### Identifying a crystal with a given density of states near the Fermi level among crystals of space group I4/mcm

Using LDA in FLEUR MaX-R8.1, we calculate the density of states near the Fermi level of 11 crystals of space group I4/mcm one by one until a value of 0.44 states/eV per atom, within 0.03 states/eV per atom, is found. The calculations start from structures that had been relaxed with PBE.

The mean atomic mass of each candidate is already known and is listed below.

| candidate | mean atomic mass (u) |
|---|---|
| In2Pt | 141.6 |
| Ni2B | 42.7 |
| AgAs2 | 85.9 |
| Co2B | 42.9 |
| ZnIn2 | 98.3 |
| Al2Pt | 83.0 |
| CaRuO3 | 37.8 |
| Na2Zn | 37.1 |
| CaIrO3 | 56.1 |
| CaOsO3 | 55.7 |
| Co2Cu | 60.5 |

In crystals of space group I4/mcm, as earlier results show, those with a higher mean atomic mass mostly have a lower density of states near the Fermi level. The search is directed accordingly. The first candidate is Co2Cu, with a density of states near the Fermi level of 1.22 states/eV per atom. This is too high, so a crystal with a higher mean atomic mass comes next: ZnIn2, whose mean atomic mass is 98.3 u. It gives 0.40 states/eV per atom. A linear estimate from the last two results places the target near a mean atomic mass of 96.5 u. The closest remaining candidate is AgAs2 (85.9 u), which yields 0.38 states/eV per atom. Contrary to the rule of thumb, AgAs2 takes the result further from the target. The mean atomic mass evidently does not decide alone, and we continue. With the result below the target, we continue with Al2Pt, whose mean atomic mass is lower at 83.0 u. It gives 0.43 states/eV per atom. With this result, the crystal sought has been found, after four runs in total.